This section identifies which of 9 crystals of space group R-3 has a refractive index of 2.325, within 0.040. We calculated candidates one by one with PBEsol in VASP 6.6.1.

The table below lists the band gap of each candidate from earlier calculations.

| candidate | band gap (eV) |
|---|---|
| Sr2TaBiO6 | 2.33 |
| La2AlGaO6 | 4.30 |
| MgGeO3 | 3.92 |
| NaBiF6 | 3.07 |
| LuSbO3 | 2.77 |
| RbAsF6 | 5.21 |
| MgTiO3 | 3.59 |
| MgHfSe3 | 1.14 |
| Ba2SrTeO6 | 3.40 |

We guided the choice by a trend seen in earlier results for crystals of space group R-3. Those with a larger band gap mostly show a lower refractive index.

For RbAsF6, the first candidate, the refractive index is 1.425.

The value is too low. The next candidate, NaBiF6, has a smaller band gap of 3.07 eV and gives 1.457.

The result falls short of the target. Sr2TaBiO6, with its smaller band gap of 2.33 eV, gives 2.352.

The result is within the tolerance, so the search ends with this crystal after three runs.